We search 11 films that contain vanadium for a net spin moment per atom of 0.33 μB within 0.02 μB. The net spin moment per atom of each candidate is calculated separately with r2SCAN in VASP. The geometries used here come from an earlier relaxation with PBEsol. For each candidate, the density of states near the Fermi level has been calculated before. These values are summarised in the table that follows.

| candidate | crystal structure | film | DOS within 0.2 eV of the Fermi level (states/eV per atom) |
|---|---|---|---|
| VGeSn(010) | Fdd2 | 6.7 Å | 0.79 |
| VMo2Si5Ge(010) | Cm | 9.0 Å | 0.49 |
| Zr2VN3(010) | Immm | 4.5 Å | 0.44 |
| Zr2VCN2(010) | Imm2 | 6.7 Å | 0.22 |
| V4GaS8(001) | F-43m | 9.6 Å | 0.14 |
| Ti8V4C3O3(110) | – | 7 Å, V at the surface | 0.52 |
| VSi2(0001) | – | 8 Å, V at the surface | 0.36 |
| TiVSi4(110) | F222 | 6.0 Å | 0.46 |
| VAl3(100) | I4/mmm | 3.7 Å | 0.60 |
| VPd3(100) | I4/mmm | 5.7 Å | 0.84 |
| TaVN(100) | P4/nmm | 6.1 Å | 0.48 |

Earlier results are available for films that contain vanadium. They show that the net spin moment per atom mostly rises with the density of states near the Fermi level, so a higher density of states near the Fermi level points to a larger net spin moment per atom. This guides the selection.

1. Candidate 1 is TiVSi4(110). Its net spin moment per atom is 0.23 μB.
2. Since the value is too low, VAl3(100) is taken next for its higher density of states near the Fermi level of 0.60 states/eV per atom. The result is 0.46 μB.
3. A linear estimate gives a density of states near the Fermi level of about 0.52 states/eV per atom. Among the remaining candidates, Ti8V4C3O3(110) comes closest at 0.52 states/eV per atom. It gives 0.45 μB.
4. The value lies above the target. The next choice is TaVN(100), with a lower density of states near the Fermi level of 0.48 states/eV per atom. It gives 0.32 μB.

The crystal therefore meets the target. No further candidates were examined.